# CsCuO2 (Cmcm): reaching a set volume per atom by adjusting biaxial strain in the (001) plane

I am looking for the biaxial strain in the (001) plane at which the volume per atom of CsCuO2 (Cmcm) comes to 21.2 Å³ (within 0.1 Å³), using PBEsol in VASP. For this question I am limited to the settings -1.5, -0.75, 0, +0.75 and +1.5 %, and I cannot place runs between them.

My first calculation was at 0 %. The result is 21.5 Å³. The value so far was too high. Since stretching a crystal usually gives it more volume, I moved to −0.75 %, on the side this points to, and obtained 21.2 Å³. That is close enough to the target of 21.2 Å³, and the search ends here.